At which pressure does the maximum zone-centre phonon frequency without LO shift of BaZrN2 (P4/nmm) reach 722.93 cm⁻¹, within 3.00 cm⁻¹? This is answered here by calculations with PBEsol in the unnamed plane-wave code. For reference, the available settings are 0, 4, 8, 12 and 16 GPa, and no others.

At 16 GPa, the first calculation yields 769.17 cm⁻¹.

A value above the target at the outermost setting leaves settings on one side only. The next, 12 GPa, yields 755.53 cm⁻¹.

From the last two runs, a linear estimate gives roughly 2.4 GPa. The next run is at 4 GPa, the nearest available setting, with a result of 722.85 cm⁻¹.

That is close enough to the target of 722.93 cm⁻¹, and the search stops here.